Searching crystals of space group I-4m2 for a given maximum zone-centre phonon frequency without LO shift

Which of 14 crystals of space group I-4m2 has a maximum zone-centre phonon frequency without LO shift of 929 cm⁻¹, within 30 cm⁻¹? The maximum zone-centre phonon frequency without LO shift is calculated with SevenNet-0 in SevenNet 0.13.0, one candidate at a time.

For every candidate the mean atomic mass is known in advance:

| candidate | mean atomic mass (u) |
|---|---|
| Be4CdS5 | 31 |
| LaCuAuGe2 | 109 |
| Zr2SiGeO8 | 34 |
| Ga3Sb2P | 81 |
| Sc2GeTe4 | 96 |
| TiTaO4 | 49 |
| ZrHfSiGeO8 | 42 |
| Mg4SbI2N | 61 |
| ZrNiRuSi2 | 61 |
| La3Ge2N3O4 | 56 |
| ErMnCoSi2 | 67 |
| HfNiRuSi2 | 79 |
| Mg2Cu3O5 | 32 |
| Ce2SiSnO8 | 46 |

In earlier results for crystals of space group I-4m2, mean atomic mass and maximum zone-centre phonon frequency without LO shift mostly move in opposite directions. A candidate with a higher mean atomic mass is therefore expected to have a lower maximum zone-centre phonon frequency without LO shift. First: LaCuAuGe2. Result: 215 cm⁻¹. Too low. Next comes ZrHfSiGeO8, with a lower mean atomic mass of 42 u. Result: 938 cm⁻¹. A match. Search finished after two runs.